### Searching crystals that contain sulfur for a given transverse speed of sound

Let's find a crystal among 13 crystals that contain sulfur whose transverse speed of sound is 2.72 km/s, within 0.06 km/s. We run GPAW 26.7.0 with LDA on one candidate at a time.

To guide the choice we have the mean atomic mass for all candidates, as listed here.

| candidate | structure | mean atomic mass (u) |
|---|---|---|
| ZnS | zinc blende | 48.72 |
| LaS | rock salt | 85.48 |
| AlGaS3 | R3c | 38.58 |
| Y4PS3 | Pm-3m | 60.35 |
| PbS | rock salt | 119.63 |
| Y4AsPS3 | P-6m2 | 61.97 |
| Na2LiY3S6 | C2/m | 42.67 |
| SnS | rock salt | 75.38 |
| NbCu3S4 | P-43m | 51.47 |
| GeS | rock salt | 52.34 |
| CsBiS2 | R-3m | 101.50 |
| CdS | wurtzite | 72.23 |
| K2Li2SeS | Imma | 33.85 |

We can use a trend from earlier results: among crystals that contain sulfur, when the mean atomic mass goes up, the transverse speed of sound mostly goes down. So when the transverse speed of sound should be lower, we pick a candidate whose mean atomic mass is higher. The first candidate is PbS, which gives 2.09 km/s. This is below the target. The next crystal is LaS, whose mean atomic mass of 85.48 u is lower. It gives 2.74 km/s. So LaS is our crystal, with 2.74 km/s, close enough to 2.72 km/s. We needed two runs.